The aim is to identify one of 17 crystals of space group C2/m that contain platinum with a transverse speed of sound of 2.72 km/s, accurate to 0.04 km/s, and PET-OMat-S calculations in UPET are carried out candidate by candidate. Previous calculations have established the volume per atom for each candidate, and the table that follows gathers these results.

| candidate | volume per atom (Å³) |
|---|---|
| Al3NiPtRu | 13.4 |
| ZrPt2SnS8 | 22.3 |
| ZnNi3Pt2 | 12.9 |
| Al2PtRh | 14.7 |
| TaPt5 | 15.8 |
| Fe4Co2NiPt | 12.0 |
| Pt6Si3Ge | 15.6 |
| Co2Ni4Pt3 | 12.6 |
| HfPt2SnS8 | 22.2 |
| NiCu2Pt | 12.6 |
| Al5Co2Pt3 | 13.6 |
| PtSn3Se4S4 | 25.4 |
| Pd3Pt2 | 15.4 |
| Co2NiPtGe8 | 16.1 |
| CoNi2Pt | 12.2 |
| Fe3Ni5Pt2 | 11.7 |
| ZnNiPt2 | 14.1 |

Since earlier results for crystals of space group C2/m that contain platinum show that those with a larger volume per atom mostly have a lower transverse speed of sound, the volume per atom of each candidate offered a guide to where its transverse speed of sound would lie.

Calculated first, ZnNi3Pt2 has a transverse speed of sound of 2.25 km/s. As the result falls short of the target, the search turns to a crystal with a smaller volume per atom, namely Fe3Ni5Pt2 (11.7 Å³), and obtains 3.02 km/s. A straight line through the last two results puts the target at a volume per atom of about 12.2 Å³. Of the remaining candidates, CoNi2Pt comes nearest with 12.2 Å³, and it gives 2.73 km/s. This value matches the target of 2.72 km/s within the tolerance, so this crystal is the one sought.